Tuning the density of Pt2Si (I4/mmm) by biaxial strain in the (100) plane

Looking for the biaxial strain in the (100) plane that gives Pt2Si (I4/mmm) a density of 14.694 g/cm³ (within 0.010 g/cm³). Using PBEsol in SIESTA 5.4.2. Settings are limited to 0, +1.2, +2.4 and +3.6 %. Other values cannot be run.

Run 1, at 0 %, gives 14.993 g/cm³. Value too high at this point. Stretching a crystal usually lowers its density, so we try +2.4 % next. The run gives 14.776 g/cm³.

From a straight line through the last two results: about +3.3 %. Nearest setting, +3.6 %, gives 14.699 g/cm³. The result is within the tolerance. The search is finished after three runs.